The search looks among 9 crystals that contain aluminium for one with a volume per atom of 16.651 Å³, within 0.500 Å³. Candidates are calculated one by one with LDA in CP2K. Known values of the mean atomic mass for all candidates are given below.

```json
[
  {"candidate": "Al2In2As3N (R3m)", "mean atomic mass (u)": 65.3},
  {"candidate": "Zn2AlAgSO3 (Cm)", "mean atomic mass (u)": 43.2},
  {"candidate": "Al2GaSb2N (Cm)", "mean atomic mass (u)": 63.5},
  {"candidate": "AlSb (Cm)", "mean atomic mass (u)": 74.4},
  {"candidate": "Al10GaInP6N6 (P1)", "mean atomic mass (u)": 30.2},
  {"candidate": "Y2AlGaN4 (P2/m)", "mean atomic mass (u)": 41.3},
  {"candidate": "Ga3AlAs4 (R3m)", "mean atomic mass (u)": 67.0},
  {"candidate": "Sc2AlInN4 (R-3m)", "mean atomic mass (u)": 36.0},
  {"candidate": "GaAlSb2 (R3m)", "mean atomic mass (u)": 85.1}
]
```

The choice among crystals that contain aluminium is guided by earlier results. Within crystals that contain aluminium, a higher mean atomic mass mostly comes with a larger volume per atom.

1. The search starts with GaAlSb2, which gives 28.093 Å³.
2. Too high, so the search moves to a lower mean atomic mass. Zn2AlAgSO3, with 43.2 u, gives 13.305 Å³.
3. Since the value is below the target, Al2GaSb2N is chosen for its higher mean atomic mass of 63.5 u. Its result is 20.470 Å³.

Expected range for the mean atomic mass: 43.2 u to 63.5 u, from the results so far and the search rule. Target: 16.651 Å³. No untried candidate falls inside this range. Nearest computed value: 13.305 Å³, for Zn2AlAgSO3.